## Picking a crystal by its formation energy from crystals that contain germanium

The task is to find, among 13 crystals that contain germanium, a crystal whose formation energy is -1.8942 eV/atom within 0.0900 eV/atom. I run PBEsol in the unnamed plane-wave code for one candidate after another.

From earlier calculations I already know the volume per atom of every candidate:

| candidate | volume per atom (Å³) |
|---|---|
| TiPdGe (P-62m) | 15.2 |
| SiGe4 (I-4m2) | 22.2 |
| Si5Ge2Sn2C (Imm2) | 20.8 |
| ZrNiGe (P6_3mc) | 15.5 |
| WMoSi3Ge (Amm2) | 13.7 |
| Si3GeO8 (P-4m2) | 18.0 |
| TiSiGe (Pnma) | 14.7 |
| Ge7SnC4 (Cm) | 16.0 |
| SiGeSn2O8 (Cmm2) | 10.3 |
| Ge4Sn5C (Imm2) | 25.6 |
| K2Ag2SiGeO6 (C2) | 14.7 |
| SiGeSn2O8 (Immm) | 10.3 |
| CoNiGe4 (R-3m) | 14.8 |

Earlier results for crystals that contain germanium show that those with a larger volume per atom mostly have a higher formation energy. I use this to choose the next candidate.

I begin the search with TiSiGe and obtain -0.4120 eV/atom.

The result is above the target. I therefore choose SiGeSn2O8 (Cmm2), with a smaller volume per atom of 10.3 Å³, and get -1.9292 eV/atom.

This is the crystal I was looking for, so the search ends after two runs.